Sought here is the biaxial strain in the (0001) plane that gives ZnS (P6_3mc) a volume per atom of 19.51 Å³ within 0.03 Å³. The values come from Stillinger-Weber in LAMMPS 22 Jul 2025. Sampling is restricted to -1.6, -0.8, 0, +0.8 and +1.6 %, with nothing in between.

Starting at +0.8 % yields 19.89 Å³. Next is −0.8 %, chosen because stretching a crystal usually gives it more volume and the value so far is too high. It gives 19.62 Å³. A straight line through the last two runs reaches the target at about −1.45 %. The nearest available setting, −1.6 %, gives 19.50 Å³. This falls within the tolerance, so the search for 19.51 Å³ ends with three runs.